The aim is a Fermi velocity of 10.390 ×10⁵ m/s for Ga3Au (Amm2), within 0.010 ×10⁵ m/s. The shear strain between [010] and [100] required is searched for with PBEsol in SIESTA 5.4.2. No settings other than 0, +1.5, +3 and +4.5 % were considered in the runs.

Starting at 0 %, a value of 10.503 ×10⁵ m/s is obtained. Since the value at the extreme setting was already too high, the search is limited to the settings on one side. +3 % is tried next and gives 10.390 ×10⁵ m/s. The target of 10.390 ×10⁵ m/s is met within the tolerance, and the search is stopped.